At which biaxial strain in the (110) plane does the mean nearest-neighbour distance of AlBP2 (P-4m2) reach 2.1085 Å, within 0.0009 Å? We answer this with calculations using PET-OMat-S in UPET 0.3.1. For this question, the set of allowed settings is fixed: -2.25, -1.5, -0.75 and 0 %.

At 0 %, the first run gives 2.1258 Å. The next run uses −0.75 % and gives 2.1200 Å. This choice follows from two facts: the value so far is too high, and stretching a crystal usually moves its atoms apart. The linear estimate from the last two runs is about −2.24 %. At −2.25 %, the nearest available setting, the result is 2.1083 Å. No further runs are needed, because this value is within the tolerance. In total, the search took three runs.